## Search over biaxial strain in the (001) plane for the wanted minimum direct gap of WMoO6 (Fm-3m)

We want the biaxial strain in the (001) plane at which the minimum direct gap of WMoO6 (Fm-3m) comes to 1.04 eV, give or take 0.01 eV, and we are finding it with HSE06 in VASP 6.6.1. Before these calculations, we relaxed all structures with PBEsol. For now, the set of settings we can run is limited to 0, +1, +2 and +3 %.

First up is the run at 0 %, which gives 1.08 eV. A value that is too high from the very end of the range narrows things down to one side. Our next run therefore used +1 %, and it returned 1.04 eV. We are now within the tolerance of the target, so no further runs are needed. In total the search took two runs.